Which pressure gives BaSrZrHfO6 (P2/m) a lattice parameter b of 4.1455 Å within 0.0020 Å? Runs with SCAN in VASP answer this. Calculations can be run at 0, 2, 4, 6 and 8 GPa and at no other settings.

Run 1 at 0 GPa: 4.1606 Å. It is known that pressure usually shortens the lattice parameters. With the value too high, this favours 2 GPa, which gives 4.1469 Å. The search is complete after two runs, as this result lies within tolerance.